Here the question is which crystal among 8 crystals of space group I-4m2 reaches a minimum direct gap of 1.070 eV, within 0.100 eV. We calculate the minimum direct gap candidate by candidate with MS2 in VASP.

The table below lists the volume per atom of every candidate, taken from earlier calculations.

```json
[
  {"candidate": "Y2ScInN4", "volume per atom (Å³)": 13.4},
  {"candidate": "Y2AlInN4", "volume per atom (Å³)": 12.7},
  {"candidate": "AlB2N3", "volume per atom (Å³)": 7.2},
  {"candidate": "Si3Ge5Sn2", "volume per atom (Å³)": 24.0},
  {"candidate": "HfGeO4", "volume per atom (Å³)": 12.3},
  {"candidate": "AlGa2As3", "volume per atom (Å³)": 22.7},
  {"candidate": "Y2GaInN4", "volume per atom (Å³)": 13.0},
  {"candidate": "GeSnO4", "volume per atom (Å³)": 12.2}
]
```

Earlier results for crystals of space group I-4m2 show that those with a larger volume per atom mostly have a smaller minimum direct gap, and we use this to guide the choice of candidates.

Our first choice is Y2AlInN4. Its minimum direct gap is 1.971 eV.

Too high. A crystal with a larger volume per atom should bring us closer, so we try Y2ScInN4 with 13.4 Å³, which gives 1.105 eV.

This matches the target of 1.070 eV, so the search stops after two runs.